### Formation energy among crystals of space group R3c that contain sulfur

The question here is which of 13 crystals of space group R3c that contain sulfur reaches a formation energy of -0.4670 eV/atom, give or take 0.0200 eV/atom. We calculated the formation energy one candidate at a time, using PET-OMAD-S in UPET.

For every candidate the mean atomic mass is already known, and we list it here.

| candidate | mean atomic mass (u) |
|---|---|
| SiSnS3 | 49 |
| AlGaS3 | 39 |
| Ag3SbS3 | 77 |
| Na3SbS3 | 41 |
| InBiS3 | 84 |
| SiPbS3 | 66 |
| In3SbS3 | 80 |
| Li3SbS3 | 34 |
| K3SbS3 | 48 |
| AlBiS3 | 66 |
| LiSbS3 | 45 |
| GaBiS3 | 75 |
| GaInS3 | 56 |

Previous results for crystals of space group R3c that contain sulfur suggest that the mean atomic mass and the formation energy tend to rise together: a higher mean atomic mass mostly means a higher formation energy. We let this guide our choice.

1. The first candidate is Na3SbS3, and its formation energy comes out as -0.8787 eV/atom.
2. Since this is too low, the next candidate should have a higher mean atomic mass. We chose SiPbS3 (66 u) and got -0.4510 eV/atom.

Since this is within the tolerance of the target, we can stop here.